**Finding the strain along [100] under uniaxial stress that gives Ba2SrHf4PbO12 (I4/mmm) a chosen band gap**

I tried to determine the strain along [100] under uniaxial stress at which Ba2SrHf4PbO12 (I4/mmm) reaches a band gap of 3.736 eV, allowing a deviation of 0.007 eV. All runs were done with PBE in SIESTA 5.4.2. For the geometry of each crystal I used structures relaxed earlier with r2SCAN. The settings available to me were -2.4, -1.6, -0.8 and 0 %, and no others.

For a starting point I chose 0 %. This gave 3.752 eV. I began with the extreme setting, but the value it gave was too high. All remaining settings lay on one side of it. With -0.8 % I obtained 3.716 eV. So the search ended here. The settings -0.8 % and 0 % are next to each other, and their results bracket 3.736 eV without either being close enough. I report 0 % as the closest, with 3.752 eV. Drawing a straight line between the two results, I estimate that the target would be reached at about -0.36 %.